### Screening of single layers for ionisation energy

The aim is to find, among 11 single layers, one with an ionisation energy of 7.2 eV to within 0.1 eV. Candidates are calculated one after another using PBEsol in PySCF. Before these calculations, all structures had been relaxed using PBE. Earlier calculations give the band gap of each candidate, as listed below.

| candidate | band gap (eV) |
|---|---|
| MoS2 | 1.7 |
| Ga2In2Te2SeS | 1.1 |
| PbCl2 | 2.9 |
| WTe2 | 1.0 |
| GeO2 | 3.0 |
| Sc2BiSbTe4Se2 | 0.6 |
| GaIn3Te2SeS | 1.2 |
| As | 0.9 |
| MoSe2 | 1.5 |
| MoTe2 | 1.1 |
| SiSeS | 2.8 |

Previous results show a trend within single layers: a larger band gap mostly goes with a higher ionisation energy. The search uses this to choose. For the first candidate, MoS2, the ionisation energy comes out as 6.0 eV. Because the last result is too low, SiSeS is chosen next for its larger band gap, 2.8 eV. It yields 6.0 eV. This is too low, so a crystal with a larger band gap comes next: GeO2, whose band gap is 3.0 eV. It gives 8.5 eV. From a straight line through the two latest points, a band gap of about 2.9 eV is expected to meet the target. Next comes PbCl2, whose band gap of 2.9 eV is the closest available, with a result of 7.4 eV. The search ended without a match. Based on the results gathered and the rule that guided the search, the wanted crystal was expected to have a band gap between 2.8 eV and 2.9 eV, yet none of the untried candidates fell within that range. The closest result was that of PbCl2, at 7.4 eV.